Screening crystals of space group P3m1 that contain copper for a target Fermi velocity

The aim was to identify, among 11 crystals of space group P3m1 that contain copper, a crystal whose Fermi velocity is 2.473 ×10⁵ m/s to within 0.100 ×10⁵ m/s, with each candidate calculated in turn by PBEsol in Quantum ESPRESSO 7.5. The mean atomic mass of each candidate, which was already known, is listed in the following table.

\begin{tabular}{lr}
\hline
candidate & mean atomic mass (u) \\
\hline
AlCuRh & 64 \\
CuHgO2 & 74 \\
Co2NiCu & 60 \\
CuSbS2 & 62 \\
FeCoCu & 59 \\
CrCuTeSe & 81 \\
CuPd2Sb & 100 \\
CuSbTe2 & 110 \\
Cu2RhIr & 106 \\
LiCuO2 & 26 \\
CuSbSe2 & 86 \\
\hline
\end{tabular}

Earlier results for crystals of space group P3m1 that contain copper show that those with a higher mean atomic mass mostly have a higher Fermi velocity. This guides the choice among the candidates. The search starts with CuSbTe2, which yields a Fermi velocity of 4.161 ×10⁵ m/s. With the result above the target, we turned to CuHgO2, whose mean atomic mass of 74 u is lower, and found 1.933 ×10⁵ m/s. On a linear estimate, the target should be met at a mean atomic mass near 83 u. CrCuTeSe, with a mean atomic mass of 81 u, is the nearest of the remaining crystals and gives 3.368 ×10⁵ m/s. The search therefore concludes without finding a suitable crystal. According to the guiding rule and the values obtained so far, the mean atomic mass of the wanted crystal should lie between 74 u and 81 u, but every untried candidate lies outside this window. The nearest value, 1.933 ×10⁵ m/s, was found for CuHgO2.